This section follows a search for the strain along [0001] under uniaxial stress that gives Cs3BrCl2 (P-6m2) a volume per atom of 42.432 Å³, within 0.020 Å³, the volume per atom being calculated with PBEsol in VASP. Runs are possible at no settings other than -0.8, 0, +0.8 and +1.6 %, so the question can be answered only to within the spacing of this set.

The first run, at 0 %, gives 42.531 Å³.

It is known that stretching a crystal usually gives it more volume. With the current value too high, this fixes the side on which the search must continue, and the run with -0.8 % returned 42.420 Å³.

This meets the target 42.432 Å³ within the tolerance, which concludes the search after two runs.

If one interpolates between the runs, the value of exactly 42.432 Å³ corresponds to about -0.714 %.